### Setting the density of Cd3PbSe4 (Cm) by biaxial strain in the (100) plane

This memo tracks a search on Cd3PbSe4 (Cm). The biaxial strain in the (100) plane is varied until the density is 6.213 g/cm³ within 0.020 g/cm³. All runs use PET-OMat-S+D3(BJ) in UPET. The calculations cover -2.4, -1.2, 0, +1.2 and +2.4 %. No other settings are available.

We begin at +2.4 % and get 6.023 g/cm³.

The value so far is too low. Since stretching a crystal usually lowers its density, the next setting is 0 %. It gives 6.206 g/cm³.

This is within the tolerance. The search ends after two runs.